# Search over the pressure for a target c-axis thermal expansion coefficient at 300 K of GaN (wurtzite)

The aim of this part was to find the pressure at which the c-axis thermal expansion coefficient at 300 K of GaN (wurtzite) reached 2.68 ×10⁻⁶/K, within 0.07 ×10⁻⁶/K. To answer this, calculations were run with PBEsol in VASP. Calculations could be done only for the settings 0, 4, 8 and 12 GPa, and no values between or beyond these were available.

The first run, at 0 GPa, gave 3.71 ×10⁻⁶/K. With the first result too high at the outermost setting, only one direction was left to search. I then ran 4 GPa, and it gave 3.16 ×10⁻⁶/K. From a straight line through the two most recent runs, the target lay at about 7.5 GPa. The next run was made at 8 GPa, the nearest available setting, and gave 2.72 ×10⁻⁶/K. The result was within the tolerance, and the search ended here after three runs.

The following table summarises the runs described above in the order in which they were performed.

```
pressure (GPa),c-axis thermal expansion coefficient at 300 K (×10⁻⁶/K)
0,3.71
4,3.16
8,2.72
```